## Films with (110) faces: identification of a crystal with a target minimum direct gap

This section searches 11 films with (110) faces for a minimum direct gap of 2.1 eV, within 0.1 eV. Calculations are done individually with the unnamed plane-wave code, using PBEsol. Values of mean nearest-neighbour distance for each candidate, from earlier calculations, are listed below.

```
candidate	crystal structure	film	mean nearest-neighbour distance (Å)
AgCl(110)	rock salt	3.9 Å	2.533
BeO(110)	P4_2/mnm	4.9 Å	1.538
AlGaInSb2P(110)	C222_1	11.5 Å	2.559
K2O(110)	antifluorite	4.5 Å	2.535
ZnTe(110)	zinc blende	15.0 Å	2.599
AlN(110)	zinc blende	18.6 Å	1.871
GeO2(110)	rutile	15.7 Å	1.860
Pb2SeS(110)	P2/m	7.4 Å	2.740
NaLiAl2Se4(110)	C222_1	13.2 Å	2.418
BeTe(110)	zinc blende	13.9 Å	2.398
AlGaInP3(110)	C222_1	10.6 Å	2.369
```

In earlier results for films with (110) faces, mean nearest-neighbour distance and minimum direct gap mostly change in opposite directions. Candidates are chosen accordingly. The search starts with AlN(110), which gives 2.8 eV. Too high. Moving to a larger mean nearest-neighbour distance, the next run is BeTe(110) (mean nearest-neighbour distance 2.398 Å), with a result of 2.1 eV. The result matches the target, which identifies this crystal as the one sought and ends the search.